Tuning the density of TiW2MoSe8 (Pmm2) by pressure

We look for the pressure at which the density of TiW2MoSe8 (Pmm2) reaches 8.05 g/cm³, within 0.01 g/cm³, using PBE+D3(BJ) in VASP 6.6.1. Only the settings 0, 0.5, 1 and 1.5 GPa are available for runs.

Starting at 1.5 GPa, the calculation yields 8.12 g/cm³.

It is known that pressure raises the density. As the current value is too high, the search moves to 0.5 GPa and obtains 7.97 g/cm³.

A straight line through the last two runs reaches the target at about 1.03 GPa. The nearest available setting is 1 GPa, which gives 8.05 g/cm³.

Since this falls within the tolerance, no further run is needed.